**A target mean nearest-neighbour distance among crystals that contain germanium**

We ask which of 11 crystals that contain germanium has a mean nearest-neighbour distance of 2.3520 Å, within 0.0300 Å. We compute the mean nearest-neighbour distance for one candidate at a time with PBEsol in VASP.

The table below lists the known mean atomic mass of each candidate.

```
candidate,structure,mean atomic mass (u)
GeSnSe3S,P1,76.72
Ca2HfGeO6,Fm-3m,42.73
NiRu5Si3Ge3,Imm2,72.18
HfZn2Ge,P4/mmm,95.47
TaNi6SiGe,P-6,70.42
Li4Ti2SiGeO10,P-4m2,21.34
SiGePb2O8,P-4m2,53.59
HfGeO3,P4mm,59.82
ZnGa2GeN4,I-42m,41.69
W3Si2Ge4,Fmm2,99.80
CoPdSiGe,Pmn2_1,66.52
```

Earlier results for crystals that contain germanium show that a higher mean atomic mass mostly goes with a larger mean nearest-neighbour distance. This trend guides the choice of candidates.

We compute TaNi6SiGe first and obtain 2.3901 Å.

Since the value is above the target, we try CoPdSiGe, with a lower mean atomic mass of 66.52 u. This gives 2.3395 Å.

The target, 2.3520 Å, is thus met by this crystal. In total the search took two runs.